# Crystals of four elements: a search on elastic constant C33

Question: which of 11 crystals of four elements has an elastic constant C33 of 64.2 GPa, within 10.0 GPa? We calculate the elastic constant C33 one candidate at a time, using PET-OMat-S in UPET 0.3.1.

We already have mean nearest-neighbour distances for all candidates from earlier calculations. They are listed below.

| candidate | structure | mean nearest-neighbour distance (Å) |
|---|---|---|
| Cd4Hg2Se3S3 | P3m1 | 2.611 |
| ZnTlAsSe | R3m | 2.557 |
| LiHf2FeO6 | R3 | 2.038 |
| Al3Ga2SbAs4 | I-4m2 | 2.514 |
| Li2Cr3SO8 | R-3m | 1.882 |
| HfTi2C2N | P-3m1 | 2.191 |
| TiTaCo9W | P3m1 | 2.525 |
| InAu2BiSb2 | R3m | 2.898 |
| CdW6PbSe6 | P-6 | 2.751 |
| Ni2Cu3Au4Sn3 | P3m1 | 2.619 |
| Ti2TaCo8Mo | P3m1 | 2.459 |

The choice is guided by earlier results for crystals of four elements. They show that a larger mean nearest-neighbour distance mostly comes with a lower elastic constant C33.

For ZnTlAsSe, the first candidate, we get 82.8 GPa. Above target. The next choice is Cd4Hg2Se3S3, with a larger mean nearest-neighbour distance of 2.611 Å. Its result is 79.0 GPa. The result is above the target. The next candidate should have a larger mean nearest-neighbour distance. We take Ni2Cu3Au4Sn3, whose mean nearest-neighbour distance is 2.619 Å, and get 69.5 GPa. This is the crystal the search was after. It took three runs to find it.